## Which of the crystals that contain hafnium meets a target formation energy

Among 11 crystals that contain hafnium, one with a formation energy of -1.5233 eV/atom, within 0.0800 eV/atom, is sought. Each candidate gets a separate WC calculation in SIESTA. Known mean atomic masses of the candidates:

```
candidate       structure  mean atomic mass (u)
Ba4HfSnO8            C2/m                 69.61
HfWO5              Pmn2_1                 63.19
HfTiWN3              P3m1                 75.37
HfVF6               Fm-3m                 42.93
ZrHfSi2O8           I-4m2                 37.82
HfNb2MoN4            P2/m                 64.53
Hf2TiSnO8           I-42m                 54.30
HfRuTe       half-Heusler                135.72
HfTiSiGeO8          I-4m2                 37.92
Zr2HfTiS6O2            C2                 52.76
HfTiPb2O6          P4/mmm                 73.68
```

In earlier results for crystals that contain hafnium, those with a higher mean atomic mass mostly have a higher formation energy. The choice of candidate follows this trend.

First calculated is ZrHfSi2O8: -3.3332 eV/atom.

A higher mean atomic mass should raise the result, so HfTiWN3 (75.37 u) follows and gives -1.4947 eV/atom.

This crystal fits the target, and no further candidates are needed.